How I picked one of the crystals of three elements for its maximum zone-centre phonon frequency without LO shift

I searched 15 crystals of three elements for a maximum zone-centre phonon frequency without LO shift of 561.2 cm⁻¹, with a tolerance of 20.0 cm⁻¹, calculating one candidate at a time with SevenNet-l3i5 in SevenNet 0.13.0. Earlier calculations give the mean nearest-neighbour distance of each candidate, listed in the table below.

```
candidate,mean nearest-neighbour distance (Å)
Ni2RuSn (Heusler),2.62
Co2Ni2Pd (R-3m),2.48
Ti6NO (P-31c),2.11
ScAgF4 (R-3m),2.18
CaMg2N2 (P-3m1),2.23
LiCuI2 (P4/mmm),2.91
RbBrF6 (R-3),2.05
Ta2Mo3C5 (P-6m2),2.21
Cu4HN (P-43m),1.66
CoPtSi2 (Pmn2_1),2.33
Mn2GeO4 (spinel),1.93
Nb2WMo3 (Cmm2),2.75
AlGaO3 (R32),1.91
NaInS2 (Pna2_1),2.55
FeCo2Ni (P4/mmm),2.40
```

For crystals of three elements, earlier results show that those with a larger mean nearest-neighbour distance mostly have a lower maximum zone-centre phonon frequency without LO shift, so I used that to guide the choice.

The first run, on Ti6NO, gives 487.7 cm⁻¹.

The value is too low, so RbBrF6 is tried next for its smaller mean nearest-neighbour distance of 2.05 Å. It gives 555.5 cm⁻¹.

So this crystal is the answer, after two runs.